# TlTe (I4/mcm): volume per atom against biaxial strain in the (100) plane

Which biaxial strain in the (100) plane gives TlTe (I4/mcm) a volume per atom of 34.475 Å³, within 0.050 Å³? This is found by calculation, with MACE-MPA-0 in MACE 0.3.16. The choice is restricted to -2, -1, 0, +1 and +2 %.

First run at 0 %: the result is 34.768 Å³. The value so far is too high. Since stretching a crystal usually gives it more volume, the next setting is −2 %, on the side this points to. It gives 34.327 Å³. Drawing a straight line through the last two results puts the target near −1.3 %. At −1 %, the nearest available, the value is 34.500 Å³. This is close enough, and the search ends.